This section describes a search for the strain along [1-100] under uniaxial stress that brings the density of GaSe (P6_3/mmc) to 5.279 g/cm³, with a tolerance of 0.004 g/cm³. All runs use LDA in GPAW. Calculations can be performed only at -1.5, -0.75, 0, +0.75 and +1.5 %.

The search is started at 0 %, where 5.237 g/cm³ is found. So far the result is too low. It is known that stretching a crystal usually lowers its density. The search is therefore moved to −0.75 %, and 5.257 g/cm³ is obtained. The last two runs are joined by a straight line, which meets the target at roughly −1.58 %. A run at −1.5 %, the nearest available setting, yields 5.278 g/cm³. With this result inside the tolerance, the search is complete after three runs.